I want the biaxial strain in the (10-10) plane at which CoCu (WC type) has a strain normal to the plane of 1.9 %, to within 0.2 %. To find it, I run CHGNet 0.3.0 calculations in the chgnet package. The settings available to me are -1.6, -0.8, +0.8 and +1.6 %, and nothing in between.

I start at +0.8 %, which gives −0.8 %.

−0.8 % is the next setting I try, because the value is too low and a crystal that is stretched in a plane usually gets thinner across it. It yields 1.0 %.

A linear estimate from the last two runs puts the target at about −1.60 %. I use the nearest setting, −1.6 %, and obtain 1.9 %.

This is within the tolerance, so the search ends here after three runs.